The question addressed here is which of 10 crystals that contain oxygen has an energy of the first bright exciton of 5.88 eV, within 0.20 eV. The energy of the first bright exciton is calculated with G0W0+BSE in VASP 6.6.1, one candidate at a time. The crystal structures used here had previously been relaxed with r2SCAN. The refractive index at 589 nm with excitons of each candidate is known from earlier calculations and is listed below.

| candidate | structure | refractive index at 589 nm, with excitons |
|---|---|---|
| SbNO | Cc | 2.23 |
| Al2O3 | Cmc2_1 | 1.59 |
| ZrSiO4 | I4_1/amd | 1.99 |
| Ca2MgO3 | P-3m1 | 1.87 |
| Ge4PbO9 | C2 | 2.05 |
| Zr2SiGeO8 | I-4m2 | 2.02 |
| MgO | R-3m | 1.69 |
| MgV2O6 | C2/m | 2.07 |
| Cd2BiSbO6 | R3 | 2.48 |
| ZnO2 | Pa-3 | 1.83 |

For crystals that contain oxygen, earlier results indicate that the energy of the first bright exciton is mostly lower where the refractive index at 589 nm with excitons is higher. The choice of the next candidate follows this.

For Zr2SiGeO8, the first candidate, the calculated energy of the first bright exciton is 6.79 eV. With the value too high, SbNO is chosen next for its higher refractive index at 589 nm with excitons of 2.23. Its result is 2.67 eV. A straight line through the last two results puts the target at a refractive index at 589 nm with excitons of about 2.07. Of the remaining candidates, MgV2O6 comes nearest (2.07), and it gives 2.94 eV. This is too low, so a crystal with a lower refractive index at 589 nm with excitons is taken next: Ge4PbO9, whose refractive index at 589 nm with excitons is 2.05. It gives 4.77 eV. After four runs, no crystal satisfying the criterion has been found. The results obtained and the rule that directed the search indicate a refractive index at 589 nm with excitons in the range from 2.02 to 2.05 for the wanted crystal. No candidate that has not yet been tried lies in this range. The nearest value recorded is 6.79 eV, for Zr2SiGeO8.